### Selecting from crystals that contain lanthanum by minimum direct gap

The target is a minimum direct gap of 0.62 eV, within 0.10 eV. The candidates are 8 crystals that contain lanthanum. Each is calculated in turn with PBE+D3(BJ) in VASP. We already know the mean atomic mass of every candidate. The table lists these values.

| candidate | structure | mean atomic mass (u) |
|---|---|---|
| LaTaCl8 | P2 | 60.3 |
| La2Si3O9 | P6_3/m | 36.1 |
| La2O3 | P-3m1 | 65.2 |
| LaVAs2Cl2 | Pm | 68.4 |
| La2HSe2I | Pmm2 | 93.9 |
| LaBiTe2O | P4/nmm | 123.8 |
| LaBiS2O | P4/nmm | 85.6 |
| LaBiO3 | Pmm2 | 79.2 |

The choice rests on earlier results for crystals that contain lanthanum. There, a higher mean atomic mass mostly comes with a smaller minimum direct gap. The first calculation is for LaTaCl8. It yields 2.17 eV. The value is too high. We choose LaBiS2O, whose mean atomic mass is higher, at 85.6 u. It returns 0.89 eV. A straight line through the last two results puts the target at a mean atomic mass of about 90.9 u. Among those left, La2HSe2I comes nearest, at 93.9 u. It gives 0.56 eV. This matches the target of 0.62 eV. The crystal sought is found after three runs.